### Biaxial strain in its plane required for a given band gap in ZrBrN (single layer)

For ZrBrN (single layer), the biaxial strain in its plane is varied until the band gap comes to 1.889 eV within 0.020 eV. Method: PBEsol, program: GPAW. Relaxation of the structures had been done with LDA in advance. Runs are possible only at the following settings: -2, -1, 0, +1 and +2 %.

A first run at 0 % gives 1.783 eV.

This is too low. The direction is not known from one run, so a second run is made at -2 %. It gives 1.987 eV.

By a straight line through the two latest results, the target lies at about -1.0 %. The run at -1 %, nearest to it, gives 1.884 eV.

This falls within the tolerance, so no further settings were tried.